The aim is to find the pressure at which GdCoAgB2 (I-4m2) has a lattice parameter a of 3.7738 Å, within 0.0060 Å. Method: PET-OMat-S in UPET. Calculations can be done at 0, 4, 8, 12 and 16 GPa and at no other setting.

Starting at 4 GPa gives 3.7363 Å. The value so far is too low. Since pressure usually shortens the lattice parameters, the next setting is 0 GPa. It gives 3.7720 Å. That result is close enough to 3.7738 Å. The search stops after two runs.